The question here is which biaxial strain in the (0001) plane gives ZrSiC2 (P3m1) a minimum direct gap of 0.90 eV, to within 0.01 eV. Calculations with LDA, run in VASP, are used to answer it. Structural relaxation was not part of these runs. It had been done before, with r2SCAN. Within this protocol, a run can be made at each of -1.6, -0.8, 0, +0.8 and +1.6 %, and at no setting outside this list.

At 0 %, the starting point, the calculation gives 0.92 eV. The result exceeds the target. With only one run the direction is unclear, so +0.8 % is tried as a second point and gives 0.94 eV. The last two runs, joined by a straight line, point to roughly -0.80 %. The closest setting that can be used is -0.8 %, and it yields 0.90 eV. This value satisfies the tolerance, so the protocol stops at this point.